At what biaxial strain in the (100) plane does LiBeAs (P4/nmm) reach a lattice thermal conductivity at 300 K of 6.4 W/(m K), within 0.4 W/(m K)? To find out, I run calculations with PET-OMat-S in UPET. For reference, the settings that can be run are -3, -1.5, 0, +1.5 and +3 %. Values in between cannot be computed directly.

At 0 % the result is 7.9 W/(m K). The value is too high, but one point does not show the direction. I try +1.5 % next, which gives 6.1 W/(m K). The result is within the tolerance, so no further runs are needed. The search took two runs in total.